The lattice parameter a of Ti3Al (P6_3/mmc) depends on the pressure, and the task is to find the setting at which it equals 5.570 Å within 0.003 Å. All calculations use LDA in ABINIT. The calculations are possible at the settings 0, 1.5, 3 and 4.5 GPa and at no others.

The first calculation, at 0 GPa, gives 5.615 Å.

Pressure usually shortens the lattice parameters, as is known from physics. With the current value too high, this fixes the side on which the next setting lies, and 3 GPa was therefore run. Its result was 5.571 Å. With this result the target of 5.570 Å is met within the tolerance, and the search ends.